**Which biaxial strain in the (0001) plane gives MgZn3O4 (P3m1) the density we want**

So for MgZn3O4 (P3m1), we're looking for the biaxial strain in the (0001) plane where the density comes out at 4.932 g/cm³, within 0.010 g/cm³. The runs are PBE, done in the unnamed code. Runs are possible at -2.4, -1.2, 0, +1.2 and +2.4 %. That's the full list.

Let's begin at 0 %. We get 4.802 g/cm³. Our value is too low. Because stretching a crystal usually lowers its density, the next step is -1.2 %. It gives 4.865 g/cm³. Draw a straight line through the last two runs. It hits the target at about -2.5 %. The nearest setting we can use is -2.4 %. There we get 4.933 g/cm³. This one is within the tolerance. So we are finished. It took three runs.